Target: an elastic constant C33 of 483.30 GPa, within 20.00 GPa. Candidates: 12 crystals of space group P-3m1. Method: MACE-MPA-0 in MACE 0.3.16, one candidate per run. Known values of the mean nearest-neighbour distance, from previous calculations, for all candidates:

```
candidate   mean nearest-neighbour distance (Å)
Ti4Nb2CN5                                  2.15
Fe5Ni                                      2.54
SrZrAl2O6                                  1.93
LuIn2BiO6                                  2.17
NaAu3O2                                    2.31
MgHfCu2S4                                  2.23
Ba3ZrRu2O9                                 2.20
La2O3                                      2.44
MnFeTe2                                    2.72
Nb3CO2                                     2.22
TaVC                                       2.11
Co2IrSi6                                   2.32
```

For crystals of space group P-3m1, earlier results link a larger mean nearest-neighbour distance to a lower elastic constant C33 in most cases. Candidates are chosen with this in mind.

The search starts with Co2IrSi6, which gives 260.93 GPa. The result falls short of the target. Next comes TaVC, whose mean nearest-neighbour distance is smaller at 2.11 Å. Result: 486.88 GPa. The crystal meets the criterion, so no further candidate is needed. Total: two runs.